This search asks which of 8 crystals of space group Cm has a volume per atom of 15.412 Å³, within 0.600 Å³. We calculate the volume per atom with PBEsol in the unnamed code, one candidate at a time. Below, we list the mean atomic mass that is already known for each candidate.

```
candidate,mean atomic mass (u)
Pb2Bi2Te5,163
Hg3SeS2,124
Ti3SeS2,48
LuZr,133
Ta5VN6,87
TaVAl2O8,34
Ga5InP6,54
SiGe,50
```

The search draws on a trend from earlier results: crystals of space group Cm with a higher mean atomic mass mostly have a larger volume per atom.

1. We start with Ga5InP6, whose volume per atom comes out as 20.918 Å³.
2. To bring the value down, the next candidate is TaVAl2O8, with a lower mean atomic mass of 34 u. It gives 11.244 Å³.
3. From a straight line through the last two points, the target lies at a mean atomic mass near 43 u. The nearest remaining crystal, Ti3SeS2 at 48 u, returns 15.038 Å³.

That matches the target of 15.412 Å³ within the tolerance, and the search ends after three runs.